## Finding the biaxial strain in the (001) plane that gives AlIn3N4 (Cm) a chosen in-plane stress

The aim here is an in-plane stress of 2.515 GPa for AlIn3N4 (Cm), to within 0.300 GPa, by adjusting the biaxial strain in the (001) plane. Each trial is a calculation with TPSS in VASP. The calculations can only be carried out at a fixed set of settings, namely -1.5, -0.75, +0.75 and +1.5 %.

We begin at -1.5 %, which gives -3.421 GPa. It is known that more stretching needs more tensile stress. Because the result obtained so far is too low, the next run uses -0.75 %, and it yields -1.679 GPa.

The last two points, joined by a straight line, suggest about +1.06 %. So the next run is at +0.75 %, the nearest setting, with a result of 1.632 GPa. If the result changed in a straight line, the target would lie at about +1.15 %. The run at +1.5 %, the nearest available setting, gives 3.195 GPa. The search ends without a match. Between +0.75 % and +1.5 %, which sit next to each other among the available settings, the result passes through 2.515 GPa, but neither run lands close enough. Of the two, +1.5 % comes nearest, at 3.195 GPa. Interpolating in a straight line suggests the target would be reached at about +1.17 %.